At what biaxial strain in the (0001) plane does the strain normal to the plane of Si3Ge (P3m1) reach -0.4 %, within 0.1 %? This is determined by calculations with PBE in VASP 6.6.1. The available settings are limited to -3, -1.5, +1.5 and +3 %, and no runs can be made at other values.

Starting at -1.5 %, the result is 0.5 %. As a crystal that is stretched in a plane usually gets thinner across it, and the present result is too high, the setting +3 % lies on the appropriate side. Its run gives -0.8 %. Drawing a straight line through the last two results places the target at about +1.6 %. The run is made at +1.5 %, the nearest setting, and gives -0.4 %. This is within the tolerance, and the search ends here.